At which pressure does the mean nearest-neighbour distance of PdPtSi2 (Pmn2_1) reach 2.4208 Å, within 0.0010 Å? Calculations with PBE in VASP answer this. The available settings are limited to 0, 3, 6 and 12 GPa.

A first run at 0 GPa yields 2.4468 Å.

The value so far is too high. Since pressure usually brings the atoms closer together, the next run uses 6 GPa, which gives 2.4329 Å.

By a straight line through the last two runs, the target lies near 11.2 GPa. At 12 GPa, the nearest available setting, the result is 2.4203 Å.

This meets the target within the tolerance. The search ends after three runs.